Which of the crystals that contain yttrium has the required band gap

Which of 10 crystals that contain yttrium has a band gap of 1.3 eV, within 0.2 eV? We calculated the band gap for one candidate at a time with r2SCAN+D3(BJ) in the unnamed plane-wave code.

For each candidate, the formation energy from earlier calculations is as follows:

| candidate | structure | formation energy (eV/atom) |
|---|---|---|
| Y2O3 | Pbcn | -3.8711 |
| Y2Bi2AsCl | P3m1 | -0.8375 |
| Y2O3 | Ia-3 | -3.9289 |
| Y2Bi2NCl | P3m1 | -0.8956 |
| Y3Sc4N7 | C2/m | -2.1201 |
| Y3Ti3Al2C2 | P4mm | -0.4246 |
| Y2Si2O7 | P2_1/m | -3.5423 |
| YIn4N5 | C2/m | -0.4187 |
| Y2ReO5 | P4/n | -3.1252 |
| YSc2InN4 | I-4m2 | -1.5868 |

Among earlier results for crystals that contain yttrium, those with a higher formation energy mostly have a smaller band gap, which guides the choice here.

The first candidate is Y2O3 (Pbcn), with a band gap of 4.9 eV. Too high. A higher formation energy should help, so YSc2InN4 (-1.5868 eV/atom) comes next, giving 1.2 eV. That identifies the crystal sought, and no further candidates are needed.